This search varies the biaxial strain in the (001) plane for Mo4Te7Se (Pm). The target is a band gap of 0.35 eV, give or take 0.02 eV. The calculations use rev-vdW-DF2 in Quantum ESPRESSO. The runs are limited to -1.5, 0, +1.5 and +3 %.

First run: at 0 %, the value is 0.62 eV.

This is too high. One run does not show which way to go. A second run at +1.5 % gives 0.53 eV.

The last step went the right way but not far enough. The next run goes further, to +3 %. It gives 0.34 eV.

The tolerance is met, so the search ends. It took three runs in total.

Between the runs, the interpolated setting for exactly 0.35 eV is about +2.92 %.